### Selecting from crystals of two elements by transverse speed of sound

The target is a transverse speed of sound of 2.312 km/s within 0.090 km/s. Candidates are 13 crystals of two elements, calculated successively with PET-MAD-S 1.6 in UPET 0.3.1.

From earlier calculations, the candidates have the following volumes per atom:

\begin{tabular}{lrr}
\hline
candidate & structure & volume per atom (Å³) \\
\hline
CdTe & NiAs type & 28.578 \\
Hf2Rh & I4/mcm & 19.228 \\
TaW3 & Cmmm & 16.392 \\
VN & rock salt & 8.648 \\
TlCl & Cmcm & 30.785 \\
Ag3Pt & Pmmm & 16.763 \\
CdSb2 & Pna2\_1 & 35.730 \\
InC & rock salt & 13.704 \\
Ge3C & P3m1 & 17.038 \\
NbW & Cmmm & 16.922 \\
GaSb & rock salt & 23.634 \\
Zr5As4 & P6\_3/mcm & 18.978 \\
PtRu7 & Fmm2 & 13.716 \\
\hline
\end{tabular}

For crystals of two elements, earlier results link a larger volume per atom mostly to a lower transverse speed of sound. This guides the selection. First, TlCl is calculated: 1.043 km/s. To raise the result, the next candidate has a smaller volume per atom: Hf2Rh at 19.228 Å³, yielding 1.460 km/s. The result falls short of the target. Next is InC, with a smaller volume per atom of 13.704 Å³, which yields 2.808 km/s. A straight line through the last two results puts the target at a volume per atom of about 15.737 Å³. Of the remaining candidates, TaW3 (16.392 Å³) comes nearest and gives 2.340 km/s. This is the crystal sought, found after four runs.